## Adjusting share of Al replaced by Sc to reach a chosen density for AlN (P4_2/mnm)

For AlN (P4_2/mnm), at which share of Al replaced by Sc does the density come to 3.20 g/cm³ within 0.01 g/cm³? This is settled by r2SCAN calculations in the unnamed code. For reference, the available settings are 0, 25, 50, 75 and 100 %, and no others.

We begin at 100 %, which gives 3.31 g/cm³.

As the opening run used the end-most setting and the result was too high, the search can only go one way from here. 75 % gave 3.27 g/cm³.

On a straight line through the last two results, the target would lie at about 31 %. The nearest setting to hand is 25 %. It gives 3.20 g/cm³.

That is near enough to 3.20 g/cm³. Search finished after three runs.